# A wanted shear modulus sought among crystals that contain arsenic

To identify which of 10 crystals that contain arsenic reaches a shear modulus of 137.4 GPa, within 4.0 GPa, the candidates are calculated in turn with HSE06 in the unnamed plane-wave code. The volume per atom of each candidate is known from earlier calculations and is listed below.

```
candidate    structure  volume per atom (Å³)
Ta6As5P          P-62m                16.924
SrTiNiAs2        I-4m2                20.238
MoAs         NiAs type                15.782
Sr2NiCuAs2       P-6m2                22.046
Al5InAs6          C222                23.750
MgSiSbAs    I2_12_12_1                26.550
AgAsN2           I-42d                12.749
Y2TaAs3O          Immm                21.144
ZnSiSbAs    I2_12_12_1                24.549
Mo3As2P          P-62c                15.201
```

Earlier results for crystals that contain arsenic indicate that a larger volume per atom mostly comes with a lower shear modulus, and the candidates are chosen with this in mind. A shear modulus of 27.0 GPa is obtained for the first candidate, MgSiSbAs. The value lies below the target. The next candidate, MoAs, has a smaller volume per atom (15.782 Å³) and yields 137.0 GPa. This crystal matches the target of 137.4 GPa, and the search is stopped.